**Searching among crystals that contain niobium for a given formation energy**

Which of the 9 crystals that contain niobium has a formation energy of -0.91 eV/atom, within 0.10 eV/atom? We calculate the formation energy of one candidate after another with MACE-MPA-0 in MACE 0.3.16. Earlier calculations provide the mean nearest-neighbour distance for each of the candidates, which we collect in the table below.

```
candidate	structure	mean nearest-neighbour distance (Å)
Hf3NbN4	P4/mmm	2.2160
Ta3NbO10	P4mm	1.9168
TaNb3N4	Pmmm	2.1751
ZrHfNb2O8	Cm	2.0648
Nb3VSiC3	P3m1	2.2290
NbMo	I4_1/amd	2.7930
Nb15In	Pm-3m	2.8510
CsCa2Nb3O10	P4/mmm	2.0990
YNbGe2O8	I-4	1.8592
```

Within crystals that contain niobium, those with a larger mean nearest-neighbour distance have in earlier results mostly shown a higher formation energy, so the mean nearest-neighbour distance serves as a guide when choosing among the candidates.

Beginning with Ta3NbO10, we find a formation energy of -2.84 eV/atom.

As this falls short, the next choice is Nb3VSiC3, whose mean nearest-neighbour distance of 2.2290 Å is larger, and its result is -0.53 eV/atom.

A straight line through the last two results puts the target at a mean nearest-neighbour distance of about 2.1776 Å. Of the candidates left, TaNb3N4 comes nearest with 2.1751 Å, and it gives -0.94 eV/atom.

This is the crystal we were looking for, so the search ends here after three runs.